**Determination of the share of Mg replaced by Al at which MgSi2 (R-3m) attains a specified volume per atom**

At which share of Mg replaced by Al does the volume per atom of MgSi2 (R-3m) come to 17.375 Å³, to within 0.090 Å³? This is answered here by r2SCAN calculations using VASP. Only the settings 0, 25, 50, 75 and 100 % can be used for runs.

A first calculation is made at 25 %, with the result 18.738 Å³. The value is above the target, and the direction of change is not yet known, so 0 % is tried next. It gives 19.111 Å³.

The change moved the value away from the target. A run on the other side, at 50 %, gives 18.237 Å³. From a straight line through the two latest points, the target is expected at about 99 %. A run at 100 %, the nearest possible setting, gives 17.353 Å³. The target of 17.375 Å³ is thus reached within the tolerance, and the search ends here.

The runs described above are listed below in the order in which they were carried out.

```
share replaced (%)  volume per atom (Å³)
25                                18.738
0                                 19.111
50                                18.237
100                               17.353
```